# Picking one crystal from crystals of three elements by its maximum zone-centre phonon frequency without LO shift

The question is which of 11 crystals of three elements reaches a maximum zone-centre phonon frequency without LO shift of 307.9 cm⁻¹, within 20.0 cm⁻¹. Candidates are calculated one after another using SevenNet-0 in SevenNet 0.13.0. Each candidate and its volume per atom, computed earlier:

```
candidate,volume per atom (Å³)
RbGeBr3 (cubic perovskite),33.987
Mn3Al3Rh2 (P-6m2),15.411
Ba4CaO5 (I4/mmm),20.680
NdCuO3 (cubic perovskite),11.272
Sc2AlN3 (P-3m1),10.465
Si4Ge5Pb (Imm2),24.035
Al6P5N (C222),18.635
TiTaW2 (Heusler),16.476
NbAlCo2 (P4/mmm),13.112
NbW2Mo (P2/m),16.584
Ti5CN4 (Immm),9.712
```

Among crystals of three elements, a larger volume per atom has mostly gone with a lower maximum zone-centre phonon frequency without LO shift in earlier results, so that guides which candidate to try.

First candidate: NbW2Mo, with a maximum zone-centre phonon frequency without LO shift of 209.2 cm⁻¹.

That is below the target, so the next candidate should have a smaller volume per atom: NbAlCo2, whose volume per atom is 13.112 Å³. It gives 271.9 cm⁻¹.

The last two results give a linear estimate of about 11.119 Å³ for the volume per atom. Among the remaining crystals NdCuO3 is closest, at 11.272 Å³. It gives 586.5 cm⁻¹.

Nothing found after three runs. Going by the results and the search rule, the volume per atom sought lies between 11.272 Å³ and 13.112 Å³. No remaining candidate sits in that interval. The nearest result was that of NbAlCo2, 271.9 cm⁻¹.